# The volume per atom of NiCu9 (P-6m2) as we varied the strain along [11-20] under uniaxial stress

What we set out to find was the strain along [11-20] under uniaxial stress that brought the volume per atom of NiCu9 (P-6m2) to 11.305 Å³ within 0.008 Å³, using PBEsol calculations in VASP. Only the settings -2, -1, 0, +1 and +2 % are admissible for the calculations.

The first run, at 0 %, gave 11.238 Å³. At this point the value was too low. We knew that stretching a crystal usually gives it more volume, so we moved to +2 %, which gave 11.324 Å³.

Between 0 % and +2 % the result crossed the target, so +1 % came next. That run gave 11.284 Å³. The target, 11.305 Å³, fell between the results for +1 % and +2 %, two settings right next to each other. Neither result was close enough, so the search stopped there. The best we had was +2 %, at 11.324 Å³. Interpolating linearly, we estimated that the target lay at about +1.5 %.

For reference, this is every run we made, listed in the order we made them.

```
strain (%),volume per atom (Å³)
0,11.238
2,11.324
1,11.284
```